# Crystals that contain caesium: finding a match for a target volume per atom

We're looking among 10 crystals that contain caesium for one with a volume per atom of 30.512 Å³, to within 0.900 Å³. We work through them one by one, using PBEsol in GPAW. Here's the mean atomic mass of each candidate, which we already know:

```
candidate,mean atomic mass (u)
Cs2BrCl (Heusler),95.29
Cs2SnPbI4Br2 (Pmmm),125.91
Cs3AgGe4 (Pmmn),99.64
Cs2NaLaBr2Cl4 (I4/mmm),72.93
CsKSnF6 (P3m1),44.97
CsCl (rock salt),84.18
Cs2InAgI6 (Fm-3m),124.99
Cs2PtF6 (Fm-3m),63.88
CsCrCl3 (P6_3/mmc),58.25
CsBiF6 (R-3),56.98
```

In crystals that contain caesium, the trend from earlier results is that the volume per atom is mostly larger where the mean atomic mass is higher. We'll let that guide the choice. The first candidate is Cs2SnPbI4Br2, which gives 44.813 Å³. The value being too high, the search turns to CsCl, which has a lower mean atomic mass (84.18 u). Its calculated value is 40.910 Å³. Too high. Next is CsBiF6, whose mean atomic mass is lower at 56.98 u, and it gives 19.005 Å³. From a straight line through the last two results, the target sits at about 71.27 u in mean atomic mass. Nearest of the remaining candidates is Cs2NaLaBr2Cl4 (72.93 u), which gives 34.159 Å³. The linear estimate from the last two results says mean atomic mass should be about 69.09 u. We take Cs2PtF6, with 63.88 u, the closest left, and get 20.051 Å³. If you put the results so far next to the rule that guided the search, the window for mean atomic mass is 63.88 u to 72.93 u. That's where the crystal we're after should be. The trouble is that none of the remaining candidates lands there. Our nearest result is for Cs2NaLaBr2Cl4: 34.159 Å³.